Selecting among crystals that contain aluminium a crystal with a prescribed effective electron mass

Using mBJ in VASP, the effective electron mass is calculated for one candidate after another, in order to find which of 11 crystals that contain aluminium reaches 0.59 mₑ within 0.02 mₑ. All calculations use crystal structures that had previously been relaxed with PBEsol. For each candidate, the minimum direct gap has already been calculated. The values are as follows.

```
candidate     structure  minimum direct gap (eV)
LuAlO3            P-3m1                     4.93
Zn2Al3GaO8         R-3m                     5.47
YScAl2N4           P2/m                     1.66
AlGaIn2N4           R3m                     1.29
YAl2InN4           P3m1                     2.39
AlSb        zinc blende                     2.22
AlGaIn2O6         P-6m2                     4.21
Al3InO6              Pm                     3.90
ScAl6GaN8          C2/m                     3.94
AlGaIn2S6            P1                     2.52
AlInO3             R-3c                     3.87
```

Earlier results for crystals that contain aluminium show that those with a larger minimum direct gap mostly have a larger effective electron mass. This guides the choice of candidates.

Starting with Al3InO6, the calculated effective electron mass is 0.72 mₑ.

The result lies above the target. The next choice is therefore AlGaIn2S6, whose minimum direct gap of 2.52 eV is smaller. Its result is 0.36 mₑ.

The last two results suggest, by a linear estimate, a minimum direct gap of about 3.40 eV. AlInO3 is closest among those left, at 3.87 eV. It yields 0.36 mₑ.

Since the required minimum direct gap should lie between 3.87 eV and 3.90 eV, as the results and the guiding rule indicate, and since no untried candidate has a minimum direct gap in that interval, the search closes without a result. The closest value found was Al3InO6's, 0.72 mₑ.